**Finding the share of N replaced by C that gives TiNbN2 (P4/mmm) a chosen density**

This section searches for the share of N replaced by C that brings the density of TiNbN2 (P4/mmm) to 6.848 g/cm³, to within 0.030 g/cm³, using PBEsol calculations in GPAW 26.7.0. Only the settings 0, 25, 50, 75 and 100 % are available for runs.

The search starts at 100 %, with a result of 6.521 g/cm³.

The first run used a setting at one end of the available range, and its result was too low. Only settings on one side of it remain, so the next run uses 75 %, which gives 6.656 g/cm³.

A linear estimate from the last two results places the target near 39 %, so the next run is at 50 %, the closest setting. It gives 6.770 g/cm³.

Drawing a straight line through the two latest points puts the target at roughly 33 %. At 25 %, the nearest available setting, the result is 6.914 g/cm³.

No setting reaches the target of 6.848 g/cm³. The neighbouring settings 25 % and 50 % give results on either side of it, but neither lies within the tolerance. The closer of the two is 25 %, with 6.914 g/cm³. A straight line between the two results crosses the target at about 36 %.